# Selection of crystals of four elements by formation energy

Which of 14 crystals of four elements has a formation energy of -0.68 eV/atom, within a tolerance of 0.10 eV/atom? To answer this, the formation energy is computed for each candidate in turn with PBEsol in VASP.

Earlier calculations provide the mean nearest-neighbour distance of each candidate, as listed in the following table.

| candidate | structure | mean nearest-neighbour distance (Å) |
|---|---|---|
| NaAgHgO2 | I4mm | 2.1505 |
| Sc9InSn2B3 | P-3m1 | 2.4963 |
| Ga5InSbAs5 | P3m1 | 2.4734 |
| GdAlGa2O6 | Cm | 1.8794 |
| AlIn7Sb2As6 | Pm | 2.6147 |
| ZrTiGe2O6 | R3m | 1.9433 |
| Ti2NbWO8 | Pm | 1.9534 |
| MgCdPb2As4 | I-4 | 2.6434 |
| NbPt4W6Mo | Pm | 2.6772 |
| NaScTa2O6 | Fm-3m | 2.1400 |
| CoCu2SnS4 | I-42m | 2.2524 |
| ZnPd6BBi | P-6 | 2.4237 |
| InCuH2O2 | C2 | 1.3684 |
| Cs2AuAsCl6 | Fm-3m | 2.7453 |

For crystals of four elements, the mean nearest-neighbour distance and the formation energy have been found to rise together in most cases, which informs the selection of the next candidate.

1. The first calculation concerns Ga5InSbAs5 and yields a formation energy of -0.24 eV/atom.
2. Since the value exceeds the target, the search turns to a crystal with a smaller mean nearest-neighbour distance, namely CoCu2SnS4 (2.2524 Å). The result is -0.34 eV/atom.
3. According to a straight line through the two most recent results, the target corresponds to a mean nearest-neighbour distance of about 1.5010 Å. The candidate closest to this value is InCuH2O2, with 1.3684 Å, and it produces -0.70 eV/atom.

The result matches the target of -0.68 eV/atom, so this crystal is the one sought, found after three runs.